Search among crystals of three elements for a target minimum direct gap

Which of 13 crystals of three elements has a minimum direct gap of 0.33 eV, within 0.08 eV, is determined with LDA in VASP, the minimum direct gap being calculated for one candidate at a time.

Earlier calculations give the following values of the mean nearest-neighbour distance for the candidates.

| candidate | structure | mean nearest-neighbour distance (Å) |
|---|---|---|
| Hf3GeO8 | Immm | 1.97 |
| Hg4PbSe5 | Imm2 | 2.66 |
| GaBP2 | R3m | 2.06 |
| Al3P3N8 | P-6 | 1.65 |
| Cd8Se7S | Pm | 2.58 |
| LiBeAs | P4/nmm | 2.40 |
| Ga3InN4 | Cm | 1.95 |
| ZnSnP2 | I-42d | 2.38 |
| SrSnO3 | cubic perovskite | 2.19 |
| ZrSiO4 | R-3m | 1.94 |
| GaPO4 | P3_121 | 1.58 |
| MgZn4S5 | R3m | 2.31 |
| PbBi2Te4 | R-3m | 3.11 |

Earlier results for crystals of three elements indicate that a larger mean nearest-neighbour distance mostly comes with a smaller minimum direct gap, and the candidates are chosen with this in mind.

1. As the first candidate, Hf3GeO8 is calculated, and its minimum direct gap comes out as 2.24 eV.
2. The value lies above the target. The next candidate, Hg4PbSe5, has a larger mean nearest-neighbour distance (2.66 Å) and yields 0.66 eV.
3. This is too high, so a crystal with a larger mean nearest-neighbour distance is taken next: PbBi2Te4, with 3.11 Å. It gives 0.31 eV.

The target value of 0.33 eV is reached with this crystal, after three runs in total.